This section determines the biaxial strain in the (10-10) plane at which NaNbS2 (P6_3/mmc) attains a maximum zone-centre phonon frequency without LO shift of 420.0 cm⁻¹, within 1.0 cm⁻¹, using PET-MAD-S 1.6 calculations carried out in UPET. Calculations are available at -3.6, -2.4, -1.2 and 0 % and at no other settings.

The first run, at 0 %, gives 406.1 cm⁻¹.

Too low a value from the first run, made at the end of the available range, leaves only one direction open. The next run therefore uses −2.4 % and gives 419.3 cm⁻¹. That is close enough to the target of 420.0 cm⁻¹, so no further run is needed.